Si3GeSnC3 (P3m1): choosing the pressure to reach a target lattice parameter a

The target is a lattice parameter a of 3.196 Å for Si3GeSnC3 (P3m1), with a tolerance of 0.001 Å. We vary the pressure and calculate each setting with GFN1-xTB in tblite 0.8.0. The choice is limited to 0, 1, 2, 3 and 4 GPa. Runs at other settings are not possible.

At 0 GPa, the first calculation gives 3.214 Å. The result so far is too high, and pressure usually shortens the lattice parameters. On that basis the search continues with 1 GPa, which returns 3.205 Å. From the last two runs, a linear estimate gives about 2.0 GPa. At 2 GPa, the nearest available setting, the result is 3.203 Å. Still short of the target, though the direction is right. A run at 3 GPa gives 3.196 Å. This is within the tolerance, so the search ends here.